# Lattice parameter a of Nb3VN4 (R-3m) as a function of pressure

The runs below seek the pressure at which Nb3VN4 (R-3m) has a lattice parameter a of 3.027 Å, within 0.002 Å. All of them were carried out with PBE in VASP 6.6.1. Runs can be carried out at 0, 4, 8 and 16 GPa and at no other settings.

At 8 GPa, the starting point, the calculation yields 3.051 Å. The result up to here was too high. Given that pressure usually shortens the lattice parameters, the appropriate next setting was 16 GPa, and it gave 3.028 Å. With this the search was complete, since the result is within the tolerance.